Matching a target minimum direct gap within crystals of four elements

The task is to find, among 11 crystals of four elements, one with a minimum direct gap of 4.62 eV ± 0.10 eV. The candidates are calculated one after another with HSE06@PBE in GPAW. Structural relaxation preceded the calculations and was done with PBE. For all candidates the mean atomic mass is known in advance:

| candidate | structure | mean atomic mass (u) |
|---|---|---|
| NaLaHf2O6 | Amm2 | 61.5 |
| KLiTa2O6 | R3m | 50.4 |
| MgAs2H4O8 | P-1 | 20.4 |
| Li2ZrMoO6 | R3 | 29.7 |
| Na2HfWO6 | C2 | 50.4 |
| KLiTe2H2 | Pm | 50.5 |
| Cs3La3Si2Cl4 | Cc | 84.5 |
| HfPbSO2 | P4/mmm | 89.9 |
| NaLiNb2O6 | Cmmm | 31.2 |
| SrLi4Te2Br2 | P4/mmm | 58.9 |
| Rb6IClO2 | P4/mmm | 70.7 |

For crystals of four elements, earlier results suggest that a higher mean atomic mass usually comes with a smaller minimum direct gap, so the choice follows that trend. For MgAs2H4O8, chosen first, the result is 5.46 eV. The value is too high. Moving to a higher mean atomic mass, we calculate NaLiNb2O6, whose mean atomic mass is 31.2 u, and obtain 3.99 eV. A linear estimate places the target near a mean atomic mass of 26.6 u. The next candidate is Li2ZrMoO6 (29.7 u), the closest of those remaining, with a result of 4.55 eV. With a result this close to 4.62 eV, this crystal is the one looked for, and the search is complete.